A target surface energy among films with (10-10) faces

The task is to find which of 16 films with (10-10) faces has a surface energy of 0.408 J/m², within 0.090 J/m². The surface energy is calculated with PBEsol in GPAW, one candidate at a time. For each candidate, the mean nearest-neighbour distance is already known from previous calculations, and the table below gathers them.

```
candidate,crystal structure,film,mean nearest-neighbour distance (Å)
YGaPt(10-10),P-62m,12.6 Å,2.712
AlGa(10-10),R-3m,5.0 Å,2.623
LiTlGe(10-10),P6_3mc,11.7 Å,2.726
In2BiTe3(10-10),P-3m1,15.3 Å,3.032
NbN(10-10),NiAs type,7.7 Å,2.134
BN(10-10),wurtzite,8.8 Å,1.496
MoC(10-10),NiAs type,5.0 Å,2.091
AlGa3In2As6(10-10),P31m,18.4 Å,2.478
TiTa2C3(10-10),P-3m1,5.4 Å,2.018
CrPtTe4(10-10),P-3m1,3.4 Å,2.625
PtSn(10-10),NiAs type,14.3 Å,2.700
AlAs(10-10),wurtzite,17.4 Å,2.438
CaAs(10-10),P-62m,18.0 Å,2.777
Al3Pt2(10-10),P-3m1,10.9 Å,2.483
CdPb2SeS2(10-10),P-3m1,7.1 Å,2.657
Na2Li4InSb(10-10),R-3m,6.9 Å,2.829
```

The choice is guided by what earlier results show for films with (10-10) faces: a larger mean nearest-neighbour distance usually comes with a lower surface energy.

The search starts with Al3Pt2(10-10). Its surface energy is 2.100 J/m².

To bring the value down, we move to a larger mean nearest-neighbour distance and take In2BiTe3(10-10), at 3.032 Å. The calculation gives 0.346 J/m².

With this, the crystal that matches the target of 0.408 J/m² has been found.